Locating a crystal with a set volume per atom among crystals that contain boron

The volume per atom of 13 crystals that contain boron is calculated one candidate at a time, with RPBE+D3(BJ) in VASP, until one reaches 9.3 Å³ within 0.3 Å³. Known mean atomic mass of the candidates:

\begin{tabular}{lrr}
\hline
candidate & structure & mean atomic mass (u) \\
\hline
HfB2 & P6/mmm & 66.70 \\
MgB2 & P6/mmm & 15.31 \\
BN & P6\_3/mmc & 12.41 \\
BN & R3m & 12.41 \\
BP & zinc blende & 20.89 \\
BAs & zinc blende & 42.87 \\
HfB & rock salt & 94.65 \\
TiB2 & P6/mmm & 23.16 \\
BAs & Pmmm & 42.87 \\
BN & zinc blende & 12.41 \\
ZrB2 & P6/mmm & 37.61 \\
BPO4 & I-4 & 17.63 \\
BN & wurtzite & 12.41 \\
\hline
\end{tabular}

For crystals that contain boron, earlier results link a higher mean atomic mass to a larger volume per atom in most cases. The choice follows this rule.

Starting with BN (zinc blende) gives a volume per atom of 5.7 Å³. The result lies below the target, so BAs (zinc blende) is tried next, as its mean atomic mass is higher (42.87 u). It gives 12.4 Å³. The last two results, joined by a straight line, suggest a mean atomic mass of about 28.78 u. The nearest candidate still available is TiB2 at 23.16 u. It gives 7.5 Å³. Following a linear estimate, the target should lie at a mean atomic mass of about 30.40 u. No remaining crystal is closer to this than ZrB2, at 37.61 u. Its result is 9.1 Å³. This is within the tolerance, and the search stops at this crystal after four runs.